Using LDA in SIESTA 5.4.2, we go through 12 crystals that contain indium one by one, looking for a Fermi velocity of 7.984 ×10⁵ m/s within 0.200 ×10⁵ m/s.

Below is the mean nearest-neighbour distance of each candidate, as found in earlier calculations.

| candidate | structure | mean nearest-neighbour distance (Å) |
|---|---|---|
| TiInNi2 | Heusler | 2.592 |
| LiIn | Fd-3m | 2.900 |
| InTlAs2 | P4/mmm | 2.866 |
| InAlSb2 | R-3m | 2.881 |
| In2AsN | R3m | 2.284 |
| In2Cd | antifluorite | 2.920 |
| Ti2In | I4/mmm | 2.823 |
| InP | WC type | 2.760 |
| In2CoNi | P4/mmm | 2.650 |
| In2CN | R-3m | 2.345 |
| InAuSe2 | R-3m | 2.770 |
| InIrAs | half-Heusler | 2.663 |

Earlier results for crystals that contain indium show that those with a larger mean nearest-neighbour distance mostly have a higher Fermi velocity, which helps choose where to look next. We start with InIrAs, which gives a Fermi velocity of 6.232 ×10⁵ m/s. Below the target. InAuSe2 has a larger mean nearest-neighbour distance, 2.770 Å, and gives 6.177 ×10⁵ m/s. The step to InAuSe2 went against expectations and away from the target. The mean nearest-neighbour distance alone does not decide the outcome, and we continue from here. Since the value is too low, a candidate with a larger mean nearest-neighbour distance is chosen, namely InAlSb2 (2.881 Å). The calculation gives 7.860 ×10⁵ m/s. This crystal meets the requirement, which finishes the search after three runs.